Problem: at which share of Mg replaced by Cd does the shear modulus of MgZnO2 (P3m1) reach 38 GPa, within 1 GPa? I answer this with SevenNet-0 calculations in SevenNet 0.13.0. I can only carry out calculations at 0, 33.3, 66.7 and 100 % and at no other setting.

The first run, at 66.7 %, gives 31 GPa. Since the result is too low and a single run shows no direction, I add a run at 100 %. It yields 25 GPa. I draw a straight line through the last two results. It meets the target near 28 %, so I run at 33.3 %, the closest setting, and get 38 GPa. That is close enough to the target of 38 GPa, and I stop.